Among 11 films that contain calcium, one with an ionisation energy of 7.163 eV is sought, within 0.200 eV. The candidates are calculated one by one with PBE0@PBE in GPAW. The crystal structures were relaxed with PBEsol before these calculations.

Each candidate has a known band gap from previous calculations. The table shows these values.

```
candidate,crystal structure,film,band gap (eV)
CaH2(010),Pnma,3.5 Å,5.32
Ca2BrCl3(11-20),P-6m2,9.4 Å,6.10
Ca4SiGe(101),P4/mmm,16.4 Å,1.74
BaCaF4(11-20),R-3m,6.2 Å,7.95
CaMg2Bi2(0001),P-3m1,15.2 Å,1.81
Ca2PbF6(10-10),P-3m1,10.3 Å,6.78
SrCaF4(101),P4/mmm,12.9 Å,9.23
Ca2OsH6(111),Fm-3m,8.3 Å,4.46
CaPbTe2(11-20),R-3m,9.0 Å,2.65
CaSO4(110),F-43m,9.0 Å,6.55
CaLiAlF6(11-20),P312,5.0 Å,9.13
```

For films that contain calcium, earlier data link band gap and ionisation energy. A larger band gap mostly comes with a higher ionisation energy. The search follows this link.

First, CaLiAlF6(11-20) is calculated. It gives 10.556 eV. The value exceeds the target. The search moves to a smaller band gap. CaH2(010) has 5.32 eV and gives 6.146 eV. A straight line through the last two results puts the target at a band gap of about 6.20 eV. Of the crystals left, Ca2BrCl3(11-20) comes nearest, with 6.10 eV. It gives 7.425 eV. Result: none found. The band gap sought lies between 5.32 eV and 6.10 eV, judging by the search rule and the data gathered. Every candidate inside that window has already been tried. The best result belongs to Ca2BrCl3(11-20), at 7.425 eV.